This workflow searches 10 crystals of space group Pm that contain sulfur for one whose lattice parameter b equals 3.74 Å to within 0.03 Å, calculating candidates one after another with LDA in CP2K.

Each candidate's mean atomic mass is already known and serves as a guide. The values are listed below.

```
candidate     mean atomic mass (u)
Zn2CdHgS4                    71.50
Cd4TeSeS2                    90.04
Mo2TeSe2S                    84.92
In4SeS3                      79.30
Zn2CdHgSe3S                  89.09
TiMoTeSe2S                   76.90
Zn2CdHgSe2S2                 83.23
SnSeS                        76.58
FeCoSb2PS                    70.22
Sn2Sb4Te5S3                 104.19
```

Since, among crystals of space group Pm that contain sulfur, the lattice parameter b has mostly been larger where the mean atomic mass is higher, the workflow takes this into account when choosing the next candidate.

The first calculation, for FeCoSb2PS, yields 3.26 Å. The result falls short of the target, so the search moves to Zn2CdHgSe2S2, whose mean atomic mass of 83.23 u is higher. It gives 4.01 Å. Drawing a straight line through the two most recent results places the target near a mean atomic mass of 78.55 u. The nearest remaining crystal is In4SeS3, at 79.30 u, which yields 3.97 Å. Since the result lies above the target, a crystal with a lower mean atomic mass is taken next: SnSeS, at 76.58 u, which gives 3.72 Å. Since the result lies within the tolerance around the target of 3.74 Å, this crystal is the one sought, and the search is complete.